The aim is to identify, among 10 films that contain zinc, one with an ionisation energy of 5.891 eV within 0.070 eV. The candidates are calculated one after the other with HSE06@PBE in GPAW 26.7.0. The crystal structures had been relaxed beforehand with LDA.

The band gap of each candidate is known from earlier calculations and is listed in the table below.

| candidate | crystal structure | film | band gap (eV) |
|---|---|---|---|
| ZnHg2Te3(010) | – | 13 Å, Te at the surface | 1.4 |
| Mg2ZnO3(10-10) | P-3m1 | 5.1 Å | 3.7 |
| MgZnSe2(11-20) | R3m | 8.1 Å | 3.4 |
| ZnHg2Te2S(010) | – | 13 Å, S at the surface | 0.9 |
| ZnHg2Te2Se(010) | – | 13 Å, Se at the surface | 1.1 |
| MgZn3O4(11-20) | P3m1 | 4.8 Å | 3.7 |
| Mg4ZnO5(001) | Immm | 22.1 Å | 3.6 |
| MgZnO2(110) | P4/mmm | 8.4 Å | 3.1 |
| ZnTe(110) | zinc blende | 10.6 Å | 2.5 |
| Zn2TeSe(11-20) | P3m1 | 4.1 Å | 3.7 |

The choice is guided by a trend seen in earlier results for films that contain zinc: among them, a larger band gap mostly goes with a higher ionisation energy.

1. The calculation is first performed for MgZnO2(110), yielding an ionisation energy of 5.791 eV.
2. This result is too low, so a crystal with a larger band gap is taken next: Mg4ZnO5(001), with a band gap of 3.6 eV. It gives 5.912 eV.

This crystal is therefore the one that was sought, and the search ends.